A crystal with a given minimum direct gap among crystals of space group R3m

We look among 11 crystals of space group R3m for a minimum direct gap of 2.0 eV within 0.2 eV, calculating one candidate after another with HSE06@PBE in GPAW 26.7.0. All structures had been relaxed with r2SCAN first.

The mean atomic mass, already known, is listed for each candidate:

```
candidate   mean atomic mass (u)
Rb2IBrO6                      47
Si2GeN4                       26
RbIO3                         52
Tl3AsSe3                     132
KNO3                          20
MgCdTe2                       98
ZnCdTeSe                      96
Li2HN                          7
RbBrO3                        43
CsLuBr2Cl2                    90
RbClO3                        34
```

For crystals of space group R3m, earlier results link a higher mean atomic mass mostly to a smaller minimum direct gap. The next candidate is picked accordingly.

The first run, for Si2GeN4, gives 4.0 eV.

Too high, hence RbIO3, with mean atomic mass 52 u, which is higher. It gives 3.8 eV.

Above the target, so a higher mean atomic mass is needed: CsLuBr2Cl2, at 90 u, gives 5.9 eV.

The rule of thumb fails for CsLuBr2Cl2: its result is further from the target. Mean atomic mass does not settle it, so the search continues. To come down, the search turns to a higher mean atomic mass: Tl3AsSe3 (mean atomic mass 132 u) yields 1.2 eV.

Too low, hence MgCdTe2, with mean atomic mass 98 u, which is lower. It gives 2.0 eV.

This is the crystal sought. The search took five runs.